Goal: pick, from 10 films with (001) faces that contain oxygen, a crystal with an electron affinity of 1.645 eV within 0.100 eV. The electron affinity comes from PW91 runs in GPAW 26.7.0, one candidate at a time. We relax all structures with PBE before these calculations. The following table gives the band gap of the candidates, taken from earlier calculations.

| candidate | crystal structure | film | band gap (eV) |
|---|---|---|---|
| Ga2Ge2O7(001) | C2/c | 13.9 Å | 2.696 |
| Ag2CO3(001) | P2_1/m | 5.0 Å | 1.478 |
| SiO2(001) | P4_2/mnm | 6.7 Å | 2.329 |
| SnO2(001) | Pbcn | 10.6 Å | 0.500 |
| BaWO4(001) | I4_1/a | 6.5 Å | 4.556 |
| MgHf2O5(001) | Cmcm | 10.5 Å | 3.561 |
| MgO(001) | rock salt | 17.0 Å | 3.634 |
| HfO2(001) | rutile | 8.1 Å | 3.155 |
| NaLuO2(001) | I4_1/amd | 7.5 Å | 2.725 |
| NbInO4(001) | P2/c | 10.4 Å | 2.378 |

Earlier results for films with (001) faces that contain oxygen show that a larger band gap mostly goes with a smaller electron affinity. This guides the choice of the next candidate.

Starting with Ag2CO3(001), we obtain 4.334 eV. Above target. Next comes MgHf2O5(001), with a larger band gap (3.561 eV), and the result is 1.984 eV. A linear estimate places the target at about 3.861 eV in band gap, so we run MgO(001), whose band gap of 3.634 eV is nearest. The result is 1.648 eV. The result lies within the tolerance, so this is the crystal we look for, found after three runs.